At what share of La replaced by Sc is the heat capacity at 300 K of LaP (rock salt) equal to 23.91 J/(K·mol of atoms), within 0.04 J/(K·mol of atoms)? PBEsol calculations in VASP give the answer. The available settings are 0, 50, 75 and 100 %, and no others can be run.

The first run, at 75 %, gives 23.03 J/(K·mol of atoms). The value is below the target. With one run the direction is unknown, so a second run follows at 50 %. It gives 23.81 J/(K·mol of atoms). The direction holds, so the next run continues to 0 %. It gives 23.90 J/(K·mol of atoms). The result lies within the tolerance, so no further run is needed.